Tuning the band gap of WS2 (P6_3/mmc) by biaxial strain in the (0001) plane

The question addressed here is at which biaxial strain in the (0001) plane the band gap of WS2 (P6_3/mmc) comes to 0.63 eV within 0.05 eV. Calculations with LDA in Quantum ESPRESSO provide the answer. Runs can be carried out at 0, +1.2, +2.4 and +3.6 %, and at no other setting.

The search begins at 0 %, where the result is 0.81 eV. The value from the first run, made at the end of the available range, is too high. The search accordingly moves to the settings that remain on one side, beginning with +2.4 %, which gives 0.73 eV. The last step did not go far enough, so +3.6 % follows, with a result of 0.50 eV. Between the neighbouring settings +2.4 % and +3.6 % the result passes the target of 0.63 eV, yet neither value is within the tolerance. The best available approximation is +2.4 %, which gives 0.73 eV. Linear interpolation places the target at roughly +2.9 %.

The runs described above are listed below in the order in which they were performed.

```
strain (%)  band gap (eV)
0                    0.81
2.4                  0.73
3.6                  0.50
```